The question is at which pressure the lattice parameter c of SrCN2 (R-3m) reaches 14.989 Å, within 0.005 Å. Calculations with PBEsol in VASP answer it. Calculations are available only at 0, 2, 4, 6 and 8 GPa.

We begin with a run at 0 GPa. This gives 15.068 Å. At this point the value is too high. The relevant fact is that pressure usually shortens the lattice parameters. This points to 2 GPa as the next setting. The run gives 15.021 Å.

Drawing a straight line through the last two results gives about 3.4 GPa for the target. The nearest setting available is 4 GPa. It yields 14.991 Å. This value is close enough to 14.989 Å. The search ends after three runs.